Searching crystals that contain antimony for a given effective hole mass

The question is which of 8 crystals that contain antimony has an effective hole mass of 0.168 mₑ, within 0.020 mₑ. The effective hole mass is calculated with r2SCAN in the unnamed code, for one candidate at a time. The crystal structures had been relaxed with rVV10 before these calculations. Earlier calculations give the minimum direct gap for every candidate. They are listed below.

| candidate | minimum direct gap (eV) |
|---|---|
| ScGe2SbTe5 (P3m1) | 0.400 |
| In3GeSbS7 (P3m1) | 1.010 |
| GeBi2Sb2Te7 (P-3m1) | 0.485 |
| YGe2SbTe5 (P3m1) | 0.571 |
| Ge2BiSbTe5 (P3m1) | 0.545 |
| Sc3GeSbS7 (P3m1) | 1.331 |
| GeBiSb3S7 (P3m1) | 0.628 |
| GeBiSb3Te7 (P3m1) | 0.386 |

Earlier work on crystals that contain antimony gives a rule. A larger minimum direct gap mostly means a larger effective hole mass. The search follows this rule.

The first candidate is In3GeSbS7. Its effective hole mass comes out as 0.559 mₑ. This lies above the target. A crystal with a smaller minimum direct gap is tried next: GeBi2Sb2Te7, at 0.485 eV. The result is 0.073 mₑ. By a linear estimate, the target needs a minimum direct gap of about 0.588 eV. Among the remaining crystals, YGe2SbTe5 is closest (0.571 eV). It gives 0.158 mₑ. This is the crystal that was looked for. The search ends here.